# A survey of crystals of three elements for a prescribed minimum direct gap

Which of 14 crystals of three elements has a minimum direct gap of 0.7 eV, to within 0.1 eV? To answer this, the minimum direct gap is calculated with MS2 in VASP 6.6.1 for one candidate at a time.

The formation energy of each candidate is known from earlier calculations and is listed below.

<table>
<tr><th>candidate</th><th>structure</th><th>formation energy (eV/atom)</th></tr>
<tr><td>HgPbSe2</td><td>P-4m2</td><td>-0.188</td></tr>
<tr><td>Tl3I2Br</td><td>P-6m2</td><td>-0.706</td></tr>
<tr><td>KMgBi</td><td>P4/nmm</td><td>-0.472</td></tr>
<tr><td>PbTiO3</td><td>cubic perovskite</td><td>-2.478</td></tr>
<tr><td>ZrHfO4</td><td>Cmmm</td><td>-3.631</td></tr>
<tr><td>Mg2CdN2</td><td>P-3m1</td><td>-0.295</td></tr>
<tr><td>GaInP2</td><td>P-4m2</td><td>-0.293</td></tr>
<tr><td>InBP2</td><td>P-4m2</td><td>0.023</td></tr>
<tr><td>YScO3</td><td>P3m1</td><td>-3.663</td></tr>
<tr><td>CsYS2</td><td>R-3m</td><td>-2.021</td></tr>
<tr><td>MgTiO3</td><td>P4mm</td><td>-2.873</td></tr>
<tr><td>Zr3Si5C8</td><td>P-4</td><td>-0.012</td></tr>
<tr><td>Al2AsP</td><td>R3m</td><td>-0.672</td></tr>
<tr><td>YAlO3</td><td>cubic perovskite</td><td>-3.461</td></tr>
</table>

The choice is guided by a trend in earlier results for crystals of three elements: those with a higher formation energy mostly show a smaller minimum direct gap. The first candidate is PbTiO3, for which the minimum direct gap comes out as 1.9 eV. The result lies above the target. A candidate with a higher formation energy is therefore selected, namely Al2AsP, at -0.672 eV/atom, and its calculation yields 2.6 eV. Against the expected tendency, Al2AsP lies further from the target than before. The formation energy evidently does not determine the outcome on its own, and the search proceeds. Since the value exceeds the target, the next candidate should have a higher formation energy. The choice falls on InBP2 (0.023 eV/atom), which gives 0.2 eV. On a linear estimate, the target should be met at a formation energy near -0.122 eV/atom. HgPbSe2, with a formation energy of -0.188 eV/atom, is the nearest of the remaining crystals and gives 0.9 eV. Being too high, this value points to a crystal with a higher formation energy. Zr3Si5C8, with -0.012 eV/atom, is calculated next and gives 0.6 eV. Accordingly, this is the crystal that was looked for, and no further candidates need be examined.